Which pressure gives Si5GeN8 (R-3m) a band gap of 3.899 eV, to within 0.010 eV? This is determined by calculations with HSE06@PBE in GPAW. The structures used here come from an earlier relaxation with PBEsol. Calculations are limited to 0, 3, 6, 9 and 12 GPa.

Run 1, at 0 GPa: 3.708 eV. Because the first run sat at the edge of the range and its value was too low, the search can only move in one direction. 3 GPa is next and yields 3.759 eV. The last two results, joined by a straight line, reach the target at about 11.2 GPa. At 12 GPa, the nearest available setting, the result is 3.900 eV. This is within the tolerance, and the search ends after three runs.